**Finding a target band gap within crystals of space group Immm**

Using LDA in Elk, we calculate the band gap of 8 crystals of space group Immm one by one until a value of 4.075 eV, within 0.090 eV, is found. Prior to these calculations, the structures were relaxed with PBEsol.

As a guide, the known values of the mean atomic mass are listed below for each candidate.

```
candidate,mean atomic mass (u)
Ca2MgS3,33.4
Ge2SnSe3,83.5
Zr3CN2,52.3
TaNbV2S8,52.7
Al2InN3,35.1
TaPd2,131.3
Ca2MgSe3,56.9
Ca2MgO3,25.4
```

For crystals of space group Immm, earlier results indicate that the band gap is mostly smaller when the mean atomic mass is higher. The search makes use of this. For Al2InN3, the first candidate, the band gap comes out as 2.370 eV. The result lies below the target. Moving to a lower mean atomic mass, we calculate Ca2MgO3 (mean atomic mass 25.4 u) and find 4.028 eV. This crystal is therefore the one that was sought, and the search ends after two runs.